This section locates the pressure at which the calculated volume per atom of WSnO5 (Pm) equals 12.6 Å³, within 0.1 Å³. All runs use WC in SIESTA. Only the settings 0, 5, 10, 15 and 20 GPa are admissible for the calculations.

The first run, at 0 GPa, gives 13.5 Å³.

5 GPa is chosen next because the value is too high and pressure lowers the volume per atom. This run gives 12.9 Å³.

The last step went in the right direction but not far enough, so 15 GPa is next. It gives 12.2 Å³.

Linear estimation from the two latest runs gives about 9.3 GPa. The nearest available setting is 10 GPa, which returns 12.5 Å³.

No further adjustment is required, as this result meets the tolerance.